Finding the share of B replaced by Ga that gives BAs (zinc blende) the mean nearest-neighbour distance we want

The question here is simple: which share of B replaced by Ga gives BAs (zinc blende) a mean nearest-neighbour distance of 2.1317 Å, to within 0.0200 Å? We answer it step by step with MACE-MPA-0 calculations in MACE. Runs are possible at 0, 25, 50, 75 and 100 %, and at no other settings in between or beyond these.

At 100 %, the first run comes out at 2.4851 Å. Our first run sat at one end of the range of settings, and the value it gave was too high. The only way forward is towards the other end, so we try 75 % next and obtain 2.2912 Å. The last two runs define a straight line, which crosses the target near 54 %. The closest setting on offer is 50 %. It gives 2.2375 Å.

Fitting a straight line to the last two runs puts the target at about 1 %. Running at the nearest available setting, 0 %, we obtain 2.0811 Å. A straight line through the last two runs reaches the target at about 16 %. The nearest setting available is 25 %, which gives 2.1594 Å. No setting meets the tolerance. The target of 2.1317 Å falls between the results for 0 % and 25 %, which are next to each other in the list of settings. Of these, 25 % comes closest, giving 2.1594 Å. Drawing a straight line between the two results suggests the target would be reached at roughly 16 %.